Which of 15 crystals of space group Amm2 has a mean nearest-neighbour distance of 2.892 Å, within 0.040 Å? We calculate the mean nearest-neighbour distance for one candidate at a time, using PET-MAD-S 1.6 in UPET.

The mean atomic mass is already known for every candidate. It is listed below.

```
candidate	mean atomic mass (u)
Al4As3P	45.5
Cs4Au4I3Br9	121.0
LiAg3Pd2H4	54.7
Al4As3N	43.3
In2Ag7Au2Sn	124.8
SrCa2Ti3O9	30.4
Ta2Nb3N5	71.1
TaVIn2O8	49.1
Al6Cu3IrRu4	67.8
AlIn3P2N2	57.7
ZrTiGe2	71.1
Zr2HfTiO8	44.7
La2AuPt	167.5
Zn4TeS3	60.7
MgCuH3F	18.3
```

Among crystals of space group Amm2, a higher mean atomic mass has mostly gone with a larger mean nearest-neighbour distance in earlier results. This helps us decide which candidate to try.

The first candidate is Zr2HfTiO8, which gives 1.997 Å.

We are below the target, so the next crystal should have a higher mean atomic mass. In2Ag7Au2Sn fits, with 124.8 u, and gives 2.911 Å.

This is within the tolerance of the target, so this crystal is the one we were looking for.